Which pressure gives the wanted volume per atom for Pd3Pt2Ge2Sn3 (P3m1)

The volume per atom of Pd3Pt2Ge2Sn3 (P3m1) should come to 19.156 Å³, within 0.070 Å³. The question is which pressure achieves this. Runs with PBEsol in GPAW 26.7.0 are used to find out. Only 0, 2, 4 and 6 GPa can be used. Other settings are not available for runs.

A first calculation at 4 GPa gives 19.022 Å³. So far the result is too low. Since pressure lowers the volume per atom, the search moves to 0 GPa. That run gives 19.721 Å³. The target lies between the results at 0 GPa and 4 GPa. The next run is at 2 GPa, between them. It gives 19.353 Å³. No available setting reaches 19.156 Å³ within the tolerance. The target lies between the results of 2 GPa and 4 GPa, which are neighbours. Of these, 4 GPa is closer, at 19.022 Å³. The line joining the two results meets the target at about 3.2 GPa.